Finding the isotropic strain that gives SiC (wurtzite) a target minimum direct gap

At which isotropic strain does the minimum direct gap of SiC (wurtzite) reach 3.98 eV, within 0.01 eV? Calculations with PBE in the unnamed code answer this. Runs are possible at -3, -2.4, -1.8, -1.2, -0.6 and 0 % and at no other setting.

At 0 %, the first calculation gives 3.94 eV. Next comes -1.2 %, which gives 4.02 eV. It is chosen because the first run, made at the extreme setting, gave a value that was too low, so only settings on the opposite side are left to try.

The linear estimate from the last two runs is about -0.60 %. The closest setting we can use is -0.6 %, and there the result is 3.98 eV. The search is therefore complete after three runs, with the result within the tolerance.